Among 8 crystals of space group Pa-3, we look for one with a lattice parameter a of 6.43 Å, to within 0.05 Å. Candidates are calculated one after another with PBE+D3(BJ) in CP2K.

Known values of the mean atomic mass for the candidates are listed here.

```json
[
  {"candidate": "GaSb", "mean atomic mass (u)": 96},
  {"candidate": "P2C", "mean atomic mass (u)": 25},
  {"candidate": "HgS2", "mean atomic mass (u)": 88},
  {"candidate": "SnP2", "mean atomic mass (u)": 60},
  {"candidate": "HgO2", "mean atomic mass (u)": 78},
  {"candidate": "AlAs", "mean atomic mass (u)": 51},
  {"candidate": "HgSe2", "mean atomic mass (u)": 120},
  {"candidate": "SiP2", "mean atomic mass (u)": 30}
]
```

Guide for the search: in earlier results for crystals of space group Pa-3, a higher mean atomic mass mostly came with a larger lattice parameter a.

Starting with HgO2, the lattice parameter a comes out as 5.57 Å. Too low, so we move to a higher mean atomic mass. For GaSb, with 96 u, the result is 7.51 Å. From a straight line through the two latest results, the target lies at a mean atomic mass of roughly 86 u. We take HgS2, with 88 u, and obtain 6.44 Å. That meets the tolerance. The search ends here after three runs.